A value of the strain along [111] under uniaxial stress is sought for which MgO (rock salt) has a band gap of 4.82 eV, within 0.01 eV. The band gap is calculated with LDA using SIESTA 5.4.2. Calculations are available only at the settings 0, +0.5, +1 and +1.5 %.

A first calculation is made at +0.5 %, with the result 4.77 eV.

As the result is too low and a single run does not indicate the direction, a second calculation is performed at 0 %, yielding 4.82 eV.

The tolerance is met, and no further runs are needed. In all, two runs were made.